Search among crystals of four elements for a target effective electron mass

This section records a search among 11 crystals of four elements for one with an effective electron mass of 0.422 mₑ, within 0.030 mₑ. Each candidate was calculated in turn with LAK in VASP 6.6.1. For the structures I relied on a prior relaxation with PBEsol. For each candidate, the band gap is already known from earlier calculations. I collect these values in the following table.

| candidate | structure | band gap (eV) |
|---|---|---|
| BiSbTe2Se | Cm | 0.4 |
| ScAlGaN3 | P3m1 | 2.0 |
| AlIn2AsP2 | Cm | 2.0 |
| YSc2AlN4 | Pm | 2.2 |
| CaLi2PbO4 | I-42m | 2.2 |
| TiSnPb2O6 | P4mm | 2.2 |
| Mg3HgTe3S | Pmm2 | 1.8 |
| SrTiIn2O6 | R32 | 2.1 |
| Y3Sc2In3O12 | R3 | 3.9 |
| Cd5HgTeSe5 | P3m1 | 0.3 |
| CsRbHfF6 | P3m1 | 8.1 |

I relied on a trend seen in earlier results for crystals of four elements: where the band gap is larger, the effective electron mass is mostly larger as well.

1. I started with AlIn2AsP2, which gives 0.171 mₑ.
2. That is too low, so I turned next to a crystal with a larger band gap: Y3Sc2In3O12, whose band gap is 3.9 eV. It gives 0.432 mₑ.

This crystal meets the target of 0.422 mₑ, and I ended the search here.